The target is a volume per atom of 9.966 Å³ for SiC (zinc blende), with a tolerance of 0.030 Å³. The setting to be varied is the pressure. All runs use PBE in SIESTA 5.4.2. Calculations are available only at the following settings: 0, 5, 10 and 15 GPa.

We begin at 0 GPa. The result is 10.635 Å³. So far the result is too high. It is known that pressure lowers the volume per atom. The search therefore moves to 5 GPa. The value there is 10.398 Å³. A straight line through the two latest results suggests about 14.1 GPa. Since 15 GPa is the nearest setting, we run there. It gives 9.980 Å³. The result is close enough to 9.966 Å³. The search is complete after three runs.